The question is which of 11 crystals of three elements reaches an effective electron mass of 0.247 mₑ, within 0.010 mₑ. I compute the candidates one by one with PW91 in FLEUR MaX-R8.1. Before these calculations, the structures were relaxed with PBEsol.

From earlier calculations, I already have the band gap for every candidate:

| candidate | structure | band gap (eV) |
|---|---|---|
| NaInSe2 | R-3m | 1.1 |
| AlGa2As3 | I-4m2 | 0.8 |
| InAlN2 | P-4m2 | 1.2 |
| K2BrCl | P4/mmm | 4.8 |
| Ba3SO2 | I4/mmm | 1.9 |
| AgHF2 | R-3m | 1.6 |
| ZrSiC2 | P6_3mc | 0.7 |
| CdPbSe2 | R-3m | 0.4 |
| GaAlN2 | P-4m2 | 2.9 |
| ScInN2 | P-4m2 | 1.3 |
| ScInN2 | R3m | 1.3 |

I chose candidates with this in mind: among crystals of three elements, earlier results show that the effective electron mass is mostly larger where the band gap is larger. I start with K2BrCl, whose effective electron mass comes out at 0.409 mₑ. The result is too high. I move to a smaller band gap and try GaAlN2 (2.9 eV), which gives 0.254 mₑ. This is the crystal I was looking for.